## Search for the biaxial strain in the (0001) plane that gives AlBN2 (P3m1) the wanted mean nearest-neighbour distance

At which biaxial strain in the (0001) plane does the mean nearest-neighbour distance of AlBN2 (P3m1) reach 1.649 Å, within 0.001 Å? This was determined with PBEsol calculations in VASP. At 0, +1.5, +3 and +4.5 %, and at no other setting, runs could be performed.

Starting at +4.5 %, the calculation yields 1.665 Å. So far the result is too high, and stretching a crystal usually moves its atoms apart. The search therefore moves to +3 %, where the value is 1.658 Å. The linear estimate based on the last two runs is about +1.1 %. Running at the nearest available setting, +1.5 %, yields 1.650 Å. The result meets the target of 1.649 Å within the tolerance, which ends the search.